## Searching crystals that contain sulfur for a given density

The question here is which of 14 crystals that contain sulfur reaches a density of 7.181 g/cm³, within 0.100 g/cm³. Candidates are calculated one after the other with PET-OMat-S, using UPET. The search uses the mean atomic mass of each candidate, already known and given in this table.

| candidate | structure | mean atomic mass (u) |
|---|---|---|
| Cd3HgS4 | Cm | 83.26 |
| Nb3SnS8 | P-4m2 | 54.49 |
| Mg5TeS4 | I-4m2 | 37.74 |
| CdPb5S6 | C2/m | 111.73 |
| SnPb4Se3S2 | R-3m | 124.85 |
| Zn4Se3S | R3m | 66.31 |
| CdPb2SeS2 | P-3m1 | 111.65 |
| Hg2PbSe2S | P-3m1 | 133.06 |
| ZnCd3S4 | P3m1 | 66.36 |
| NaDyS2 | R-3m | 62.40 |
| Tl4Se3S | Fmm2 | 135.81 |
| GeSb2Te2S2 | Cm | 90.78 |
| Cu6BiPS8 | F-43m | 54.86 |
| ZnFe2S4 | spinel | 43.62 |

Earlier results for crystals that contain sulfur show that those with a higher mean atomic mass mostly have a higher density. This guides the choice of candidates.

The search starts with SnPb4Se3S2, whose density turns out to be 7.303 g/cm³. To bring the result down, the search picks a crystal with a lower mean atomic mass: CdPb5S6 (111.73 u). It gives 7.110 g/cm³. This crystal fits the search, and no further candidates are needed.